## Pressure as a means of setting the lattice parameter b of Nb2WMo (Pmm2)

At which pressure does the lattice parameter b of Nb2WMo (Pmm2) reach 4.4917 Å, within 0.0050 Å? This was determined by PBE calculations in VASP. The available settings are limited to 0, 4, 8, 12 and 16 GPa.

At 0 GPa, the initial calculation yields 4.5661 Å. The result up to this point is too high. Given that pressure usually shortens the lattice parameters, the setting 8 GPa is taken next, and it gives 4.5171 Å. Fitting a straight line to the two most recent points suggests about 12.1 GPa. The closest setting that can be used is 12 GPa, where the result is 4.4947 Å. As this lies within the tolerance around the target value, 4.4917 Å, the search stops here after three runs.